For GeO2 (rutile), the lattice parameter c is to be brought to 2.8570 Å, within 0.0020 Å, by choice of pressure. Each run is a calculation with rigid-ion Morse in LAMMPS. Only the following settings are available for calculation: 0, 5, 10 and 15 GPa.

The first run, at 5 GPa, gives 2.8676 Å.

The value so far is too high. Since pressure usually shortens the lattice parameters, the next run uses 15 GPa. It gives 2.8442 Å.

From the last two runs, a straight line puts the target near 9.5 GPa. Taking the closest setting, 10 GPa, gives 2.8557 Å.

This meets the target 2.8570 Å within the tolerance. The search ends, having taken three runs.